# Screening crystals of two elements by volume per atom

HSE06+D3(BJ) calculations in VASP 6.6.1, one candidate at a time, are used to find which of 12 crystals of two elements has a volume per atom of 28.731 Å³ to within 0.800 Å³. The mean atomic mass is already known for every candidate:

```
candidate           mean atomic mass (u)
InS (R3m)                          73.44
CdSe (NiAs type)                   95.69
CdSe (wurtzite)                    95.69
CS2 (rutile)                       25.38
Se2C (rutile)                      56.65
SiO2 (CdI2 type)                   20.03
SnS2 (P6_3mc)                      60.94
InSe (R3m)                         96.90
H4C5 (P2_1/c)                       7.12
CdSe (zinc blende)                 95.69
MoO2 (R3m)                         42.65
CdSe (P6_3/mmc)                    95.69
```

For crystals of two elements, earlier results link mean atomic mass and volume per atom: where the mean atomic mass is higher, the volume per atom is mostly larger as well. This sets the order of the search.

First candidate: InS, volume per atom 25.226 Å³. Too low, so a crystal with a higher mean atomic mass is next: CdSe (NiAs type) (mean atomic mass 95.69 u). It gives 22.200 Å³. The result for CdSe (NiAs type) moved away from the target, against the rule of thumb. Mean atomic mass is not all that counts. The search continues. To bring the value up, InSe is chosen for its higher mean atomic mass (96.90 u). Result: 28.084 Å³. The result is close enough to 28.731 Å³, and the search ends with this crystal.